I wanted to find the thickness of a film with (10-10) faces at which ZnO (wurtzite) has an electron affinity of 4.6 eV (tolerance 0.1 eV), so I ran GPAW with PBE at several settings. The settings available to me are 5.7, 8.5, 11.4 and 14.2 Å, and nothing in between.

I started at 14.2 Å and got 5.0 eV. The value from my first run was too high, and that run had used the last setting available in that direction. That left one side only, so I tried 11.4 Å and got 4.9 eV. I was heading the right way but hadn't reached the target, so I tried 8.5 Å next. The result was 4.8 eV. That moved toward the target, though not enough. I continued to 5.7 Å and got 4.5 eV. This is close enough to 4.6 eV, and the search ended with that run.

Listed in the order I made them, these are all the runs mentioned above.

<table>
<tr><th>thickness (Å)</th><th>electron affinity (eV)</th></tr>
<tr><td>14.2</td><td>5.0</td></tr>
<tr><td>11.4</td><td>4.9</td></tr>
<tr><td>8.5</td><td>4.8</td></tr>
<tr><td>5.7</td><td>4.5</td></tr>
</table>